### The biaxial strain in the (001) plane at which ZrHf2NbO8 (Pmm2) reaches a given density

At which biaxial strain in the (001) plane does the density of ZrHf2NbO8 (Pmm2) reach 8.362 g/cm³, within 0.030 g/cm³? Calculations with PET-OMat-S in UPET 0.3.1 answer this. For this question the available settings are -2, -1, 0, +1 and +2 %, and the answer must be drawn from among them.

A first calculation at 0 % yields 8.232 g/cm³. The value so far is too low. Since stretching a crystal usually lowers its density, the next setting lies on the side that corrects this, and it is -2 %. It gives 8.487 g/cm³. A linear estimate from the last two runs places the target near -1.0 %. We take the nearest available setting, -1 %, and obtain 8.361 g/cm³. That is within the tolerance, and the search stops here.